### Controlling the density of PbTiO3 (P4mm) with the biaxial strain in the (110) plane

The task is to find the biaxial strain in the (110) plane that gives PbTiO3 (P4mm) a density of 7.80 g/cm³ within 0.02 g/cm³. Each run is a PET-MAD-S 1.6 calculation in UPET. Only -1.6, -0.8, 0, +0.8 and +1.6 % are available as settings for the runs.

A first calculation at 0 % returns 7.70 g/cm³. So far the value is too low. The next setting follows from the fact that stretching a crystal usually lowers its density, which points to -0.8 %. Its result is 7.79 g/cm³. This is close enough to 7.80 g/cm³, and the search ends after two runs.